This memo covers a search through 10 crystals that contain fluorine for a volume per atom of 18.1 Å³, with a tolerance of 0.3 Å³. I run PBEsol calculations in the unnamed plane-wave code on one candidate at a time. The table below gives the known mean atomic mass of each candidate.

| candidate | structure | mean atomic mass (u) |
|---|---|---|
| LuYO2F2 | R3m | 55.6 |
| Ba2SrF6 | P-3m1 | 52.9 |
| YH2F | P6/mmm | 27.5 |
| SrCd2F6 | P-3m1 | 47.4 |
| Cs2PtBr3F3 | Fmm2 | 84.2 |
| Na2F3 | R-3c | 20.6 |
| Cs2LiLaF6 | Fm-3m | 52.6 |
| Cu2IF | P3m1 | 68.2 |
| BaAlBO3F2 | P-62c | 32.6 |
| MgHgH3F | Amm2 | 41.2 |

Among crystals that contain fluorine, a higher mean atomic mass has mostly gone with a larger volume per atom in earlier results, so I chose the next candidate on that basis.

The first candidate is Cu2IF, with a volume per atom of 18.5 Å³.

That is too high, so the next candidate should have a lower mean atomic mass. I chose Ba2SrF6, whose mean atomic mass is 52.9 u. It gives 18.2 Å³.

This is the crystal I was looking for, so the search ends here.